Among 10 crystals with the Heusler structure that contain silver, one is sought whose lattice parameter a equals 6.110 Å to within 0.030 Å. Candidates are calculated in turn with PET-OMat-S, using UPET 0.3.1. The following table gives the mean atomic mass of every candidate, which is available beforehand:

```
candidate  mean atomic mass (u)
ScAlAg2                   71.92
Ni2AgGe                   74.47
TaCo2Ag                  101.67
Ni2AgSn                   85.99
CoAg2Pb                  120.47
NiAg2Sn                   98.29
MgInAg2                   88.72
TiCu2Ag                   70.71
Ni2AgSi                   63.34
Li2AgAu                   79.68
```

For crystals with the Heusler structure that contain silver, previous results indicate that the lattice parameter a is mostly larger where the mean atomic mass is higher. The choice of the next candidate is based on this trend.

Starting with MgInAg2, one obtains a lattice parameter a of 6.752 Å. This is too high, so a crystal with a lower mean atomic mass is taken next: Ni2AgSi, whose mean atomic mass is 63.34 u. It gives 5.862 Å. Drawing a straight line through the last two points, one expects the target at a mean atomic mass of roughly 70.41 u. TiCu2Ag, with 70.71 u, lies nearest to this and yields 6.122 Å. This crystal is the one sought, and the search concludes after three runs.